## Searching films with (100) faces for a wanted surface energy

The question is which of 9 films with (100) faces has a surface energy of 1.58 J/m², within 0.05 J/m². The surface energy is calculated with PET-OMat-S+D3(BJ) in UPET, one candidate at a time. Previous calculations provide the mean nearest-neighbour distance for all candidates, as follows:

```
candidate        crystal structure    film  mean nearest-neighbour distance (Å)
K2NiAs2(100)                  Cmcm  12.8 Å                               2.7151
Ga6Sb2AsP3(100)                 C2  12.3 Å                               2.4185
KMgAs(100)                  P4/nmm  11.4 Å                               2.8763
Zn2SeS(100)                 Pmn2_1   7.8 Å                               2.3220
PbO2(100)                     Pbcn  10.1 Å                               2.1465
GaInN2(100)                 Pmn2_1   8.5 Å                               1.9706
MgSiN2(100)                 Pna2_1   5.3 Å                               1.7465
MgSb2O6(100)              P4_2/mnm   9.5 Å                               1.9797
CdHgS2(100)                 Pca2_1   3.6 Å                               2.4714
```

The choice of candidates rests on earlier results for films with (100) faces: those with a larger mean nearest-neighbour distance mostly have a lower surface energy.

1. The first candidate is Ga6Sb2AsP3(100), with a surface energy of 0.73 J/m².
2. Below the target. GaInN2(100) has a smaller mean nearest-neighbour distance, 1.9706 Å, and gives 1.61 J/m².

This is the crystal in question. The search is finished after two runs.